### A set work function sought among films that contain titanium

Of 13 films that contain titanium, one was sought with a work function of 4.403 eV, within 0.060 eV. The work function was calculated candidate by candidate, using PBEsol in Quantum ESPRESSO. For each candidate the mean nearest-neighbour distance had been calculated before. The table gives these values.

```json
[
  {"candidate": "Ti2Co3Si4(111)", "crystal structure": "–", "film": "9 Å, Ti at the surface", "mean nearest-neighbour distance (Å)": 2.293},
  {"candidate": "TiP(11-20)", "crystal structure": "P6_3/mmc", "film": "6.9 Å", "mean nearest-neighbour distance (Å)": 2.367},
  {"candidate": "TiMo(010)", "crystal structure": "–", "film": "9 Å, Ti at the surface", "mean nearest-neighbour distance (Å)": 2.642},
  {"candidate": "TiNbC2(10-10)", "crystal structure": "R-3m", "film": "3.6 Å", "mean nearest-neighbour distance (Å)": 2.045},
  {"candidate": "Hf2TiC3(001)", "crystal structure": "Immm", "film": "14.3 Å", "mean nearest-neighbour distance (Å)": 2.197},
  {"candidate": "TiPtSi2(010)", "crystal structure": "–", "film": "11 Å, Si at the surface", "mean nearest-neighbour distance (Å)": 2.496},
  {"candidate": "ZrTiNbN3(010)", "crystal structure": "Imm2", "film": "8.8 Å", "mean nearest-neighbour distance (Å)": 2.121},
  {"candidate": "TiNbSiGe(100)", "crystal structure": "–", "film": "7 Å, Nb at the surface", "mean nearest-neighbour distance (Å)": 2.481},
  {"candidate": "ZrTi(10-10)", "crystal structure": "P-3m1", "film": "7.9 Å", "mean nearest-neighbour distance (Å)": 2.864},
  {"candidate": "TiNbCu2(110)", "crystal structure": "P4mm", "film": "8.8 Å", "mean nearest-neighbour distance (Å)": 2.549},
  {"candidate": "HfTi4N5(001)", "crystal structure": "Immm", "film": "22.7 Å", "mean nearest-neighbour distance (Å)": 2.079},
  {"candidate": "TiTa2C3(001)", "crystal structure": "Immm", "film": "18.7 Å", "mean nearest-neighbour distance (Å)": 2.162},
  {"candidate": "ZrTi2C(11-20)", "crystal structure": "P6_3/mmc", "film": "4.5 Å", "mean nearest-neighbour distance (Å)": 2.254}
]
```

The next candidate was chosen using earlier results for films that contain titanium, in which a larger mean nearest-neighbour distance mostly came with a larger work function.

Run 1 was on TiTa2C3(001). The work function came to 4.115 eV.

Since the value was too low, the next candidate needed a larger mean nearest-neighbour distance. ZrTi2C(11-20), at 2.254 Å, was run and gave 3.371 eV.

For ZrTi2C(11-20), the result moved away from the target, against the expected trend. The mean nearest-neighbour distance alone did not settle it. The search was continued. Since the value was too low, the next candidate needed a larger mean nearest-neighbour distance. TiMo(010), at 2.642 Å, was run and gave 4.720 eV.

A linear estimate gave a mean nearest-neighbour distance of about 2.551 Å for the target. Among the remaining crystals, TiNbCu2(110) (2.549 Å) came nearest. It gave 4.436 eV.

The value fell within the tolerance, so the search ended with this crystal.